We determine the biaxial strain in the (100) plane at which MgZnSi2O6 (Cm) attains a mean nearest-neighbour distance of 1.6984 Å to within 0.0005 Å, using rigid-ion Morse in LAMMPS. No setting other than 0, +0.5, +1 and +1.5 % can be sampled.

Starting from 0 %, the calculation gives 1.6877 Å. +0.5 % is chosen next because the value is too low and stretching a crystal usually moves its atoms apart. This run gives 1.6912 Å. Linear estimation from the two latest runs gives about +1.53 %. The nearest available setting is +1.5 %, which returns 1.6981 Å. The result is close enough to the target of 1.6984 Å, so no further runs are needed.